Calculations with WC in ABINIT are used, one candidate at a time, to find which of 8 crystals that contain gallium reaches a band gap of 0.468 eV, allowing 0.040 eV. All structures were first relaxed with LDA, and the properties were then calculated on those geometries. Already known for all of them, the mean atomic mass is shown in the following table.

| candidate | mean atomic mass (u) |
|---|---|
| ScAlGa2S6 (R3) | 40.37 |
| YAlGa2P4 (Pm) | 47.40 |
| GaP (zinc blende) | 50.35 |
| YAlGa2As4 (Pm) | 69.38 |
| GaP (R-3m) | 50.35 |
| GaP (NiAs type) | 50.35 |
| GaP (wurtzite) | 50.35 |
| YAlGa2N4 (Pm) | 38.92 |

Earlier results for crystals that contain gallium point to a tendency for the band gap to be smaller when the mean atomic mass is higher, and the search makes use of this.

Starting with GaP (R-3m), the calculation gives 0.666 eV.

Since the result lies above the target, the next candidate should have a higher mean atomic mass. The crystal YAlGa2As4, with 69.38 u, gives 0.460 eV.

This meets the target of 0.468 eV within the tolerance, so this crystal is the match, after two runs.